Suppose we want the volume per atom of TaNb3As2P2 (Cm) to be 16.681 Å³, within 0.020 Å³. At which biaxial strain in the (001) plane does this happen? We find out through calculations with PET-OMat-S+D3(BJ), run in UPET 0.3.1. Only 0, +0.75, +1.5 and +2.25 % are available as settings for the runs, and any answer must be chosen from among them.

At 0 %, the starting point of the search, the result is 16.396 Å³. Because the current value is too low, we need to push it the other way. Here a basic physical fact helps: stretching a crystal usually gives it more volume. Following it, we choose +1.5 % and obtain 16.669 Å³. This is close enough to 16.681 Å³ to count as a match, so no further runs are needed. In total we made two runs.